### Crystals that contain aluminium: selection by minimum direct gap

This report covers a search among 12 crystals that contain aluminium for a minimum direct gap of 5.8 eV within 0.1 eV. Each candidate is calculated separately with G0W0@PBE in VASP. Prior to these calculations, all structures had been relaxed with PBEsol.

The known mean atomic mass of each candidate is listed below.

| candidate | mean atomic mass (u) |
|---|---|
| AlInS3 (R3c) | 47.60 |
| AlB2As3 (Imm2) | 45.56 |
| Al2Ga2As3P (Cm) | 56.14 |
| AlN (zinc blende) | 20.49 |
| AlBAs2 (P3m1) | 46.91 |
| Al2S3 (R3) | 30.03 |
| Al2InN3 (P-3m1) | 35.13 |
| Sc2AlN3 (Immm) | 26.49 |
| AlGa2Sb2P (I-4m2) | 73.49 |
| Al3GaSb2As2 (P-4m2) | 68.00 |
| Al2SbAs (Pmn2_1) | 62.66 |
| ScAlN2 (P-6m2) | 24.99 |

Guiding rule, from earlier results for crystals that contain aluminium: the mean atomic mass and the minimum direct gap mostly move in opposite directions, so a higher mean atomic mass points to a smaller minimum direct gap.

Starting with AlBAs2, the calculated minimum direct gap is 1.1 eV.

Too low. Moving to a lower mean atomic mass, AlN (20.49 u) is calculated and yields 5.8 eV.

The value agrees with 5.8 eV within tolerance, which identifies this crystal as the one being searched for.